The task is to find which of 11 crystals that contain copper has a volume per atom of 10.5 Å³, to within 0.4 Å³. We work through the candidates one by one. The calculations use PBE in SIESTA 5.4.2. The mean atomic mass of each candidate is already known. It is listed below.

<table>
<tr><th>candidate</th><th>mean atomic mass (u)</th></tr>
<tr><td>CoNiCu2 (P3m1)</td><td>61</td></tr>
<tr><td>YCu (CsCl type)</td><td>76</td></tr>
<tr><td>Cu3TeC (Pmmm)</td><td>66</td></tr>
<tr><td>CdCuSnO3 (Pmm2)</td><td>57</td></tr>
<tr><td>TlCu4S3 (P4/mmm)</td><td>69</td></tr>
<tr><td>ZnCuO2 (P4/mmm)</td><td>40</td></tr>
<tr><td>CuPO2 (P4mm)</td><td>32</td></tr>
<tr><td>CuAuSnBi (P3m1)</td><td>147</td></tr>
<tr><td>MgCu2 (P6/mmm)</td><td>50</td></tr>
<tr><td>Al8Ni5Cu2Ru (Cmmm)</td><td>46</td></tr>
<tr><td>NiCu2Ag (P4mm)</td><td>73</td></tr>
</table>

The choice was guided by earlier results for crystals that contain copper. In that group, those with a higher mean atomic mass mostly have a larger volume per atom.

We start with CdCuSnO3. The result is 18.2 Å³.

Since the result is too high, we look for a lower mean atomic mass. ZnCuO2 has 40 u. Its result is 10.4 Å³.

This is within the tolerance of the target. So this is the crystal we were looking for.